### Finding a crystal with a given lattice parameter a among crystals with the half-Heusler structure

The aim was to find, among 14 crystals with the half-Heusler structure, one whose lattice parameter a is 6.467 Å to within 0.060 Å, calculating candidates one after another with PBEsol in SIESTA.

For each candidate the mean atomic mass was known beforehand, as the table shows.

| candidate | mean atomic mass (u) |
|---|---|
| MgCuSn | 68.85 |
| HfWSi | 130.14 |
| PdPtSi | 109.86 |
| YPtSb | 135.25 |
| CaTlBi | 151.15 |
| MgAgSb | 84.64 |
| ScAuSn | 120.21 |
| TiPtSi | 90.34 |
| CaAuBi | 148.68 |
| LiZnP | 34.43 |
| LiZnN | 28.78 |
| CoNiSi | 48.57 |
| LiZnAs | 49.08 |
| NbFeSb | 90.17 |

Among crystals with the half-Heusler structure, a higher mean atomic mass has mostly gone with a larger lattice parameter a in earlier results, and this guides which candidate to try.

For CoNiSi, the first candidate, the lattice parameter a is 5.302 Å. This is too low, so we turned to a crystal with a higher mean atomic mass: ScAuSn, whose mean atomic mass is 120.21 u, gives 6.432 Å. With this the target of 6.467 Å is met within the tolerance, and this crystal is the answer.